The question addressed here is the biaxial strain in the (0001) plane needed for the mean nearest-neighbour distance of SiC (P6_3mc) to reach 1.881 Å within 0.002 Å. It is answered by SevenNet-l3i5+D3(BJ) calculations run in SevenNet. Calculations are available only at -3, -1.5, 0, +1.5 and +3 %.

The first run, at +1.5 %, gives 1.889 Å. It is known that stretching a crystal usually moves its atoms apart. Given a result that is too high, the search continued with −1.5 %, which gave 1.863 Å. A straight line through the previous two results crosses the target at about +0.6 %. Taking the nearest available setting, 0 %, yields 1.881 Å. This satisfies the tolerance around the target 1.881 Å, and the search concludes after three runs.